## Screening crystals of two elements by band gap

To find which of 9 crystals of two elements reaches a band gap of 1.42 eV (within 0.10 eV), I calculated candidates one after the other using PBE+D3 in VASP 6.6.1. All structures had been relaxed beforehand with PBE+D3(BJ).

The table gives the mean atomic mass, known beforehand, for each candidate.

| candidate | structure | mean atomic mass (u) |
|---|---|---|
| Sb2Se3 | Pnma | 96 |
| GeO2 | rutile | 35 |
| In2Te3 | R-3m | 122 |
| In3Te4 | R-3m | 122 |
| InSe | R3m | 97 |
| Sb2Te3 | R-3m | 125 |
| GeO2 | P-3m1 | 35 |
| CaCl2 | CdI2 type | 37 |
| Tl2O | R-3m | 142 |

To choose, I relied on what earlier results show for crystals of two elements: where the mean atomic mass is higher, the band gap is mostly smaller.

I started with InSe, which gave 0.31 eV.

To bring the value up, I chose Sb2Se3, with a lower mean atomic mass of 96 u, and it gave 0.79 eV.

Too low, so I picked GeO2 (rutile), whose mean atomic mass of 35 u is lower. Its result was 1.38 eV.

That puts it within the tolerance, so I stopped the search with this crystal.